The aim was to find the biaxial strain in the (001) plane at which the mean nearest-neighbour distance of CrPdO2 (C2/m) reached 1.967 Å, within 0.001 Å. Calculations with PBEsol in VASP were used. Runs were possible only at -1, 0, +1 and +2 %.

At 0 %, the first run gave 1.964 Å. It is known that stretching a crystal usually moves its atoms apart. Because the current value was too low, +2 % was chosen next. It gave 1.970 Å. The last two results, joined by a straight line, pointed to about +1.0 %. The nearest setting was +1 %, which gave 1.967 Å. The tolerance was met at this point, and the search for 1.967 Å was complete.